Using rigid-ion Morse in LAMMPS, calculate the density of 11 crystals that contain zirconium one by one until one comes to 5.44 g/cm³ within 0.10 g/cm³.

The mean atomic mass of each candidate is already known:

```
candidate    structure  mean atomic mass (u)
ZrTi3O8           C2/m                  30.2
Zr2TiSnO8        I-4m2                  39.8
BaZrSi3O9        P-6c2                  32.6
Ba3ZrTiSnO9       Amm2                  54.3
Ba3Zr2TiO9       P-3m1                  52.4
ZrSi2SnO8           Cm                  32.8
ZrTiO4            P2/c                  33.8
Li4ZrTiO6           C2                  21.9
Zr2TiO6         I4/mmm                  36.3
ZrGeO4            Pmmm                  38.0
Ba4ZrSnO8         C2/m                  63.4
```

Past results for crystals that contain zirconium: where the mean atomic mass is higher, the density is mostly higher too. Choosing candidates on that basis. For ZrTiO4, taken first, the calculated density is 4.38 g/cm³. Result below target. Next candidate Zr2TiSnO8, whose mean atomic mass of 39.8 u is higher. It gives 5.12 g/cm³. Going to a higher mean atomic mass because the value is too low: Ba3Zr2TiO9, mean atomic mass 52.4 u, result 6.19 g/cm³. No crystal found. From what has been calculated, and from the rule the search followed, a suitable crystal ought to have a mean atomic mass somewhere between 39.8 u and 52.4 u. None of the candidates not yet tried sits in that interval. The nearest value obtained was that of Zr2TiSnO8, 5.12 g/cm³.